## The density of W2C (P-31m) as a function of biaxial strain in the (0001) plane

We look for the biaxial strain in the (0001) plane that brings the density of W2C (P-31m) to 16.98 g/cm³, to within 0.02 g/cm³, calculating with r2SCAN in GPAW 26.7.0. The settings available for the runs were -2.25, -1.5, -0.75 and 0 %, and no others.

Our first run is at 0 %, and it comes out at 16.86 g/cm³.

The value so far is too low. Since stretching a crystal usually lowers its density, the next setting should lie on the side that corrects this, so we try -1.5 %, which gives 17.10 g/cm³.

Going by a straight line through the last two runs, the target lies at about -0.75 %. So the next run is at -0.75 %, the nearest possible setting, which gives 16.98 g/cm³.

With this result inside the tolerance, we can stop the search.